To locate the share of Ge replaced by Si at which Ge2N2O (Cmc2_1) attains a band gap of 5.2 eV within 0.1 eV, we performed PBE+D3(BJ) calculations in SIESTA 5.4.2 at several settings. Before these calculations, the crystal structures had been relaxed with PBEsol. Within the present set of calculations, the setting can take only the values 0, 25, 50, 75 and 100 %, and values in between are not accessible.

The first run, at 75 %, gives 4.3 eV. This value is too low, and since a single run does not show which way to go, a second run is made at 50 %. It gives 3.9 eV. Because the change took the value further from the target, the search turns to 100 %, on the other side, which yields 5.2 eV. The run at 100 % gives 5.2 eV, which is within the tolerance, so the search is complete after three runs.

The complete sequence of runs, from the first to the last, is given in the following table.

```
share replaced (%)  band gap (eV)
75                            4.3
50                            3.9
100                           5.2
```